The aim is to find, among 9 crystals of space group R-3m, a crystal whose mean nearest-neighbour distance is 2.138 Å within 0.030 Å. Each candidate is calculated in turn with LDA in VASP.

The table gives the known mean atomic mass for every candidate.

| candidate | mean atomic mass (u) |
|---|---|
| MgCd3Pb2O8 | 64.6 |
| CoPtSi4 | 61.1 |
| Fe2Ni3 | 57.6 |
| Ca2AsI | 70.5 |
| Hf2Al3Ir | 105.0 |
| Nb2BC | 52.2 |
| MgHfBi2 | 155.2 |
| Nb4AlN5 | 46.9 |
| NiPt | 126.9 |

Earlier results for crystals of space group R-3m show that those with a higher mean atomic mass mostly have a larger mean nearest-neighbour distance. This guides the choice among the candidates.

Candidate 1 is Ca2AsI. Its mean nearest-neighbour distance is 2.960 Å. This result is too high, so the next candidate should have a lower mean atomic mass. It is Nb4AlN5, with a mean atomic mass of 46.9 u, and gives 2.126 Å. The result agrees with the target of 2.138 Å within the tolerance. This crystal is the one looked for.